A transverse speed of sound of 1.1 km/s, within 0.1 km/s, was sought among 13 crystals of space group Fm-3m by calculating one candidate at a time with SevenNet-l3i5 in SevenNet 0.13.0. The mean atomic mass of each candidate is already known and is listed below.

| candidate | mean atomic mass (u) |
|---|---|
| NbAlPb2O6 | 63.03 |
| Ba2RuSnO6 | 59.04 |
| Y6Al2O | 67.04 |
| Ca2NbAlO6 | 29.60 |
| Ba2TaAlO6 | 57.86 |
| Na6Te2ClO8F | 31.98 |
| HfTiPb2O6 | 73.68 |
| Ta3Nb | 158.94 |
| Ca3Ga | 47.49 |
| SrCaSn2O6 | 46.11 |
| NbMo3 | 95.19 |
| Sr2GePbO6 | 55.11 |
| SrTi2PbO6 | 48.65 |

In the search, use was made of the tendency, seen in earlier results for crystals of space group Fm-3m, of a higher mean atomic mass to go mostly with a lower transverse speed of sound.

The first candidate is HfTiPb2O6, whose transverse speed of sound was calculated as 2.5 km/s. Too high a result led to the choice of a crystal with a higher mean atomic mass, namely NbMo3 (95.19 u), which yielded 1.9 km/s. A crystal with a higher mean atomic mass was needed after this high value, and Ta3Nb, at 158.94 u, was calculated, giving 1.1 km/s. The result matches the target of 1.1 km/s, and the search among the crystals was ended.